This search fixes the share of Te replaced by S for which ZnHg2Te3 (Imm2) reaches a Debye temperature of 192.2 K, give or take 4.0 K. Calculations: PBE, VASP 6.6.1. We can run the calculations only at 0, 33.3, 66.7 and 100 %.

We begin with 100 %, which yields 203.3 K.
Since the first run already uses an extreme setting and its value is too high, the search can only move one way. 33.3 % is next and gives 165.8 K.
The linear estimate from the last two runs points to 80 %. We run at 66.7 %, the closest setting we have, and get 182.2 K.
Neither 66.7 % nor 100 % gives a result within the tolerance of the target value, although 192.2 K lies between them and the two settings are neighbours. 66.7 % is closer, at 182.2 K. Drawing a straight line between the two results, the target falls at about 82 %.

The following table collects the runs above in chronological order.

| share replaced (%) | elastic Debye temperature (K) |
|---|---|
| 100 | 203.3 |
| 33.3 | 165.8 |
| 66.7 | 182.2 |